# Determination of the strain along [001] under uniaxial stress at which LiV2O4 (spinel) attains a prescribed mean nearest-neighbour distance

The question addressed here is which strain along [001] under uniaxial stress yields a mean nearest-neighbour distance of 1.9088 Å for LiV2O4 (spinel), within 0.0010 Å. It is answered by PBEsol calculations in Quantum ESPRESSO. Runs can be carried out at -4.5, -3, -1.5 and 0 % and at no other settings.

The search is started at −4.5 %, which yields 1.9036 Å. The last value was found to be too low. This points to the side of −3 %, because stretching a crystal usually moves its atoms apart, and a value of 1.9070 Å was obtained with that setting. Since the last step was in the right direction but insufficient, the setting is moved on to 0 %, giving 1.9182 Å. A setting between −3 % and 0 % is required, since the target lies between their results. At −1.5 %, 1.9119 Å is obtained. No setting was found within the tolerance. The target, 1.9088 Å, falls between the values for the neighbouring settings −3 % and −1.5 %, of which −3 % comes closest with 1.9070 Å. A straight line between them gives the target at approximately −2.4 %.